# Tuning the strain normal to the plane of Sc3PbC (Pm-3m) by biaxial strain in the (001) plane

We determine the biaxial strain in the (001) plane for which the strain normal to the plane of Sc3PbC (Pm-3m) comes to 0.7 %, within 0.1 %, by a sequence of calculations with PET-MAD-S 1.6 in UPET. At settings other than -1.5, -0.75, +0.75 and +1.5 %, no runs could be done.

Starting at +1.5 %, one obtains -0.5 %. It is known that a crystal that is stretched in a plane usually gets thinner across it. With the current value too low, the search therefore moves to +0.75 %, where the result is -0.2 %.

A straight line fitted through the two latest points meets the target near -1.50 %. The closest setting available, -1.5 %, yields 0.7 %. This result is close enough to the target of 0.7 %, so the search stops here, after three runs in total.